To find the pressure at which the band gap of ScAl2InO6 (P-3m1) comes to 3.20 eV within 0.02 eV, we ran TPSS calculations in VASP. We did not relax the structures again. They had been relaxed earlier with PBEsol. Calculations could be set up at 0, 3, 6 and 9 GPa and at no other settings.

Starting at 0 GPa, we obtained 3.05 eV. After the first run at the end of the range gave too low a value, the only settings left were on one side of it. We ran 6 GPa next. The result was 3.23 eV. The target lay between the results at 0 GPa and 6 GPa, so the next run was at 3 GPa, between the two. It gave 3.15 eV. We found no setting that hit 3.20 eV within the tolerance. The neighbouring settings 3 GPa and 6 GPa fell on either side of it, and the closer result came from 6 GPa, at 3.23 eV. A straight line through both results crossed the target near 4.9 GPa.